**GaInN2 (P-4m2): choice of strain along [100] under uniaxial stress for a target density**

PBE+D3(BJ) calculations in CP2K are used to find the strain along [100] under uniaxial stress that gives GaInN2 (P-4m2) a density of 6.401 g/cm³. A result within 0.005 g/cm³ counts as a match. Calculations can be run at -2, -1, 0, +1 and +2 % and at no other settings.

The search starts at 0 %. The result there is 6.440 g/cm³. The value so far is too high. It is known that stretching a crystal usually lowers its density. The next setting is therefore +2 %. It gives 6.385 g/cm³. A straight line through the last two runs reaches the target at about +1.4 %. The nearest available setting is +1 %. It gives 6.412 g/cm³. +1 % and +2 % are neighbouring settings. The target of 6.401 g/cm³ lies between their results. Neither result is within the tolerance. The closer one is +1 %, with 6.412 g/cm³. A straight line between the two results reaches 6.401 g/cm³ at about +1.4 %.